Which pressure gives Zr2Hf2CN3 (P3m1) the wanted lattice parameter c

Finding the pressure at which the lattice parameter c of Zr2Hf2CN3 (P3m1) is 10.836 Å, within 0.003 Å, took several PBEsol calculations in VASP, which I describe below. Runs are possible only at 0, 1.5, 3 and 4.5 GPa, so that is the set of settings to choose from.

I started at 0 GPa and got 10.891 Å. Since the value was too high and pressure usually shortens the lattice parameters, the sensible next step was 1.5 GPa. It gave 10.872 Å.

A linear estimate from the last two runs gives roughly 4.3 GPa, and since 4.5 GPa is the nearest available setting, I ran that and obtained 10.834 Å. Since this lies within the tolerance, the search was complete after three runs.